The task is to find, among 12 films with (11-20) faces, one with an ionisation energy of 5.296 eV, within 0.060 eV. Candidates are calculated one by one with r2SCAN in VASP 6.6.1.

Below is the band gap for each candidate, taken from earlier calculations.

| candidate | crystal structure | film | band gap (eV) |
|---|---|---|---|
| Zn2Cd2HgS5(11-20) | R3m | 6.0 Å | 2.25 |
| Al4SbAs2P(11-20) | P3m1 | 4.1 Å | 2.14 |
| GaAlP2(11-20) | P3m1 | 3.8 Å | 2.39 |
| Al2In2P3N(11-20) | P3m1 | 5.8 Å | 1.33 |
| Ga2SbP(11-20) | P3m1 | 8.1 Å | 1.30 |
| ZnBeCdSe3(11-20) | P3m1 | 7.9 Å | 2.44 |
| ZnAlAsSe(11-20) | R3m | 6.0 Å | 1.35 |
| Li2HCl(11-20) | R-3m | 5.0 Å | 4.01 |
| Cd2TeSe(11-20) | P3m1 | 8.9 Å | 1.92 |
| PdAs2O6(11-20) | P-31m | 4.9 Å | 1.98 |
| ScCuTe2(11-20) | P3m1 | 4.2 Å | 1.31 |
| NaNbO3(11-20) | R3c | 11.0 Å | 3.03 |

Earlier results for films with (11-20) faces show a trend. Those with a larger band gap mostly have a higher ionisation energy. This guides the choice.

The search begins with Al2In2P3N(11-20), whose ionisation energy is 5.559 eV. The last result is too high. So a crystal with a smaller band gap is next: Ga2SbP(11-20), with 1.30 eV. It gives 5.155 eV. The result is below the target. So the next pick is ScCuTe2(11-20), with a larger band gap of 1.31 eV. It gives 5.254 eV. The result is within the tolerance. The search ends with this crystal.